Here the aim is to adjust the pressure until the volume per atom of Mg2Sn (antifluorite) comes within 0.07 Å³ of 24.30 Å³. Each run is a calculation with PBEsol in SIESTA. Only the settings 0, 1, 2 and 3 GPa are available for the calculations.

A first calculation is made at 1 GPa. The result is 25.19 Å³. The current value is too high. From physics we expect the following: pressure lowers the volume per atom. Following this, we continue with 2 GPa and obtain 24.69 Å³. Assuming a straight line through the two most recent points, we expect the target at about 2.8 GPa. The run at 3 GPa, the nearest available setting, gives 24.29 Å³. Since this value is close enough to the target of 24.30 Å³, the search is complete. It took three runs.